Task: find which of 14 crystals of three elements has a band gap of 5.127 eV, within 0.200 eV. Band gap is calculated one candidate at a time with RPBE in GPAW 26.7.0. Geometries come from an earlier relaxation with PBE.

Each candidate's mean atomic mass is known in advance:

| candidate | mean atomic mass (u) |
|---|---|
| MgCd2O3 (P3m1) | 49.5 |
| GaMoSi (P3_212) | 64.6 |
| GeSn3O8 (I-42m) | 46.4 |
| Ga3SbN2 (P3m1) | 59.8 |
| V3C2F (P-4m2) | 32.6 |
| KAsF6 (R-3) | 28.5 |
| Si5GeN8 (Pm) | 23.2 |
| K2PtCl6 (Fm-3m) | 54.0 |
| Ni8Si7Ge (Cm) | 46.2 |
| Mg3ZnS4 (Pm-3m) | 33.3 |
| Hf4AlGa (I422) | 135.1 |
| ZnGa2O4 (spinel) | 38.4 |
| TiSiGe (F222) | 49.5 |
| CsAsF6 (R-3) | 40.2 |

Among crystals of three elements, a higher mean atomic mass has mostly gone with a smaller band gap in earlier results. The search uses this to choose candidates.

First run: MgCd2O3, giving 0.416 eV. The result is below target. Next is KAsF6, with a lower mean atomic mass of 28.5 u, giving 5.152 eV. This is close enough to 5.127 eV. The crystal sought has been found after two runs.